This entry records the search for the biaxial strain in the (001) plane at which the strain normal to the plane of Sc2SiGeO7 (Cm) reaches −3.00 %, within 0.30 %. Each run is a PBEsol calculation performed in VASP. Calculations are available only at the following settings: -3, -1.5, +1.5 and +3 %.

The search begins at −3 %, where the result is 3.12 %. So far the result is too high. It is known that a crystal that is stretched in a plane usually gets thinner across it. The search therefore moves to +1.5 %, which yields −1.55 %. From the last two runs, a linear estimate puts the target at about +2.9 %. Of the settings available, +3 % lies closest, and there the result is −3.09 %. The result is within the tolerance, so no further run is needed. In total, three runs were made.